Target: an elastic constant C12 of 39 GPa (tolerance 5 GPa) among 14 crystals with the zinc-blende structure. I run PET-MAD-S 1.6 in UPET 0.3.1 on one candidate after another.

Table of mean nearest-neighbour distance for the candidates, taken from earlier calculations:

| candidate | mean nearest-neighbour distance (Å) |
|---|---|
| BeSe | 2.24 |
| AlP | 2.37 |
| GaAs | 2.46 |
| PtGe | 2.41 |
| BN | 1.56 |
| BAs | 2.07 |
| BP | 1.97 |
| TaGe | 2.52 |
| SiGe | 2.40 |
| GeSn | 2.66 |
| InAs | 2.64 |
| TaC | 2.09 |
| CuCl | 2.32 |
| NbC | 2.09 |

Among crystals with the zinc-blende structure, a larger mean nearest-neighbour distance has mostly gone with a lower elastic constant C12 in earlier results, so I let the mean nearest-neighbour distance guide my choice.

I start with AlP: 58 GPa.

Too high, so next a crystal with a larger mean nearest-neighbour distance: TaGe, at 2.52 Å. It gives 93 GPa.

Against the rule of thumb, TaGe takes me further from the target. The mean nearest-neighbour distance alone does not decide it, and I go on. Since the value is too high, I pick GeSn, whose mean nearest-neighbour distance is larger at 2.66 Å. Result: 40 GPa.

This crystal meets the target of 39 GPa, and the search is over.